## Which biaxial strain in the (001) plane brings the product of resistivity and mean free path of TaC (rock salt) to its target value

At what biaxial strain in the (001) plane does the product of resistivity and mean free path of TaC (rock salt) come to 6.946 ×10⁻¹⁶ Ω m², within 0.010 ×10⁻¹⁶ Ω m²? To answer this, we ran calculations with r2SCAN in the unnamed code at a sequence of settings. Only the settings -1.6, -0.8, 0, +0.8 and +1.6 % were available for runs, and no values between them have been computed.

The search opened with a run at 0 %, which gave 6.979 ×10⁻¹⁶ Ω m².

The result lay too high. To learn which way to move, we ran a second calculation at +0.8 %, giving 7.064 ×10⁻¹⁶ Ω m².

That step was in the wrong direction, and turning to the other side at -0.8 % gave 6.911 ×10⁻¹⁶ Ω m².

With the neighbouring settings -0.8 % and 0 % bracketing the target of 6.946 ×10⁻¹⁶ Ω m² but neither result within the tolerance, the search concluded without success. Of the two, 0 % came nearest, at 6.979 ×10⁻¹⁶ Ω m². Linear interpolation between them gives an estimate of about -0.39 %.